At which pressure does NaCNO (R3m) have a band gap of 4.572 eV? A deviation of up to 0.009 eV is accepted. The search uses PBEsol calculations run in VASP 6.6.1. The set of accessible settings is limited to 0, 4, 8 and 12 GPa.

Run 1: 0 GPa. Result: 4.388 eV. Step one took the extreme setting. The value came out too low. This leaves settings on a single side. 4 GPa is chosen next. The result is 4.488 eV. The last two results define a straight line. It meets the target near 7.4 GPa. The next run is at 8 GPa, the nearest available setting, and gives 4.540 eV. A straight line through the last two runs reaches the target at about 10.5 GPa. The nearest available setting is 12 GPa. It gives 4.574 eV. This lies within the tolerance. The search ends after four runs.